Out of 9 crystals that contain selenium, I wanted one whose band gap came to 0.42 eV within 0.04 eV. I ran PBEsol calculations in Quantum ESPRESSO 7.5, one candidate after another. Earlier calculations had given the formation energy for every candidate, listed below.

| candidate | structure | formation energy (eV/atom) |
|---|---|---|
| Cd4Te3Se | P-4m2 | −0.40 |
| PdSe | rock salt | −0.23 |
| V2Se5 | Pbam | −0.32 |
| Zn5Te3Se2 | I-4m2 | −0.48 |
| GaCuSiSe4 | Aem2 | −0.40 |
| Sr2FeMoSe6 | Fm-3m | −0.71 |
| Tl3AsSe2S | Cm | −0.27 |
| Hg5Te2Se2S | Imm2 | −0.14 |
| MgZn3Se4 | R3m | −0.79 |

For crystals that contain selenium, a higher formation energy had mostly gone with a smaller band gap in earlier results. I chose candidates with that in mind.

1. The first candidate was MgZn3Se4, and its band gap came out as 1.37 eV.
2. Too high, so I moved to a higher formation energy and tried GaCuSiSe4, whose formation energy is −0.40 eV/atom. The result was 0.43 eV.

That was within the tolerance of the target, so this crystal was the one I was looking for.